For HfReSe2S2 (P3m1), we ask which biaxial strain in the (0001) plane gives a density of 7.7 g/cm³, with a tolerance of 0.1 g/cm³, and answer it with PBE+D3(BJ) runs in VASP 6.6.1. Runs can be performed at -1.5, 0, +1.5 and +3 %, but not at any intermediate setting.

Starting at 0 %, we obtain 7.9 g/cm³. The value we have is too high, and stretching a crystal usually lowers its density. This places the next run at +3 %, which returns 7.5 g/cm³. A straight line through the last two runs reaches the target at about +1.5 %. The nearest available setting, +1.5 %, gives 7.7 g/cm³. This lies within the tolerance, which completes the search.